**Which biaxial strain in the (110) plane brings the mean nearest-neighbour distance of MgC2 (rutile) to a set value**

For MgC2 (rutile), the mean nearest-neighbour distance is to be brought to 1.552 Å, within 0.001 Å, by choosing the biaxial strain in the (110) plane. Calculations with PBEsol in Quantum ESPRESSO at different settings settle the question. Calculations are available only at -0.8, 0, +0.8 and +1.6 %, so the answer has to be chosen from among these settings.

A first calculation at -0.8 % yields 1.549 Å. We know that stretching a crystal usually moves its atoms apart. With the value so far too low, this tells us to continue with +0.8 %, and that run yields 1.555 Å. A linear estimate based on the last two runs gives about 0.00 %. The nearest possible setting, 0 %, yields 1.552 Å. This meets the target of 1.552 Å within the tolerance, which ends the search.